For TiPtSn (half-Heusler), the in-plane stress should reach 5.70 GPa, give or take 0.60 GPa. The setting varied is the biaxial strain in the (001) plane, and each run uses PBEsol in VASP. Runs are available only at the following settings: -3, -1.5, +1.5 and +3 %.

The first run, at -3 %, gives -6.40 GPa. So far the result is too low. It is known that more stretching needs more tensile stress, which points the search toward +1.5 %. That run gives 3.03 GPa. Drawing a straight line through the last two results puts the target near +2.8 %. The closest setting on offer is +3 %, and it gives 5.92 GPa. This result is close enough to the target of 5.70 GPa, and the search stops after three runs.